The task: find, among 8 films that contain nitrogen, a crystal whose electron affinity equals 3.115 eV to within 0.090 eV. vdW-DF-cx calculations in SIESTA handle one candidate at a time. Before these calculations, r2SCAN relaxes the crystal structures. From earlier calculations we already know the band gap of every candidate. The table collects these values.

| candidate | crystal structure | film | band gap (eV) |
|---|---|---|---|
| GeSn2N4(010) | P2_1/m | 6.6 Å | 0.4 |
| Sc4AlGaN6(010) | C2/m | 13.8 Å | 0.6 |
| B3P2N(100) | Imm2 | 6.0 Å | 0.9 |
| Sc4AlN5(010) | Immm | 8.9 Å | 0.3 |
| Al3InN4(010) | Cm | 8.0 Å | 1.6 |
| GaBN2(11-20) | P3m1 | 7.2 Å | 2.1 |
| AlN(10-10) | wurtzite | 8.1 Å | 2.6 |
| ScAl3N4(11-20) | P3m1 | 8.0 Å | 2.5 |

For films that contain nitrogen, earlier results link a larger band gap mostly to a smaller electron affinity. We pick candidates with this in mind. ScAl3N4(11-20) comes first. Its electron affinity is 2.318 eV. We need a smaller band gap and take Al3InN4(010), with 1.6 eV. It returns 3.759 eV. Fitting a straight line to the last two results places the target at a band gap of about 2.0 eV. GaBN2(11-20), at 2.1 eV, is the closest of those left, and its result is 3.158 eV. The result satisfies the target 3.115 eV, so the search ends here. It takes three runs.